**Candidates for a given band gap among crystals of three elements**

It is to be found which of 14 crystals of three elements reaches a band gap of 1.62 eV to within 0.20 eV. For this, r2SCAN+D3(BJ) calculations in GPAW 26.7.0 are run on one candidate at a time. Relaxation of the crystal structures was carried out earlier with PBEsol. The mean atomic mass of each candidate is already known and is listed below.

```
candidate         mean atomic mass (u)
RbInH4 (I-4m2)                   34.05
Cu4I3Cl (P-43m)                  83.79
Al2AsP (Pmc2_1)                  39.96
Au3AsS3 (R3c)                   108.86
Li5Br4F (I4/mmm)                 37.33
Zn2CuO3 (I4/mmm)                 40.38
Al4As3P (P-43m)                  45.46
CsNaCl2 (P4/mmm)                 56.70
Ga6SbAs5 (P3m1)                  76.23
Ga2HgS4 (I-4)                    66.90
BeHgS2 (P6_3mc)                  68.43
In2SbAs (P3m1)                  106.58
GaAlP2 (R3m)                     39.66
Ga2AsN (Pmc2_1)                  57.09
```

For crystals of three elements, it is known from earlier results that a higher mean atomic mass mostly goes with a smaller band gap. Candidates are chosen with this in mind.

A first calculation was made for In2SbAs, giving 0.00 eV. Since the result was too low, Cu4I3Cl was chosen next for its lower mean atomic mass of 83.79 u. A value of 1.41 eV was obtained. The linear estimate based on the last two results is a mean atomic mass of about 80.40 u. Since Ga6SbAs5, with 76.23 u, comes nearest among the remaining candidates, it was chosen, and 0.00 eV was found. The result for Ga6SbAs5 moved away from the target, against the rule of thumb, so the mean atomic mass is evidently not all that counts. The search was continued. To bring the result up, a candidate with a lower mean atomic mass is needed. The next calculation is for Al4As3P, with a mean atomic mass of 45.46 u, and gives 1.70 eV. The target of 1.62 eV is met by this crystal, so the search is ended here.